### Search over strain along [001] under uniaxial stress for a chosen mean nearest-neighbour distance of Si3Ge2SnC2 (Cm)

Calculations with PBEsol in GPAW 26.7.0 are used to find the strain along [001] under uniaxial stress at which Si3Ge2SnC2 (Cm) has a mean nearest-neighbour distance of 2.066 Å, within 0.001 Å. Only the settings -2, -1, 0, +1 and +2 % are supported for runs.

A first calculation at -2 % gives 2.063 Å.
It is known that stretching a crystal usually moves its atoms apart. As the value so far is too low, -1 % is the appropriate next setting. It yields 2.066 Å.
With this result inside the tolerance, the workflow finishes after two runs.